Among 12 crystals of space group P-3m1, we look for one with a refractive index of 2.33 within 0.06. PBEsol calculations in VASP 6.6.1 handle one candidate after the other. Each candidate already has a minimum direct gap from earlier calculations. The table collects these values.

| candidate | minimum direct gap (eV) |
|---|---|
| Al2GaInO6 | 2.78 |
| ScAl2InO6 | 3.09 |
| LuF3 | 6.68 |
| K3NaSe2O8 | 3.68 |
| Y2SO2 | 3.24 |
| CsInMo2O8 | 4.16 |
| Ca2MgTe3 | 2.37 |
| SrMg2Sb2 | 1.52 |
| Ce2ZrO6 | 1.88 |
| Ca2MgS3 | 3.21 |
| Y2Se3 | 1.50 |
| Ca2MgSe3 | 2.70 |

For crystals of space group P-3m1, earlier results link a larger minimum direct gap to a lower refractive index in most cases, and the choice of the next candidate follows this trend. Y2Se3 comes first and gives a refractive index of 3.00. To bring the value down, the next candidate is Y2SO2, with a larger minimum direct gap of 3.24 eV. It gives 2.29. This crystal meets the target, and the search ends.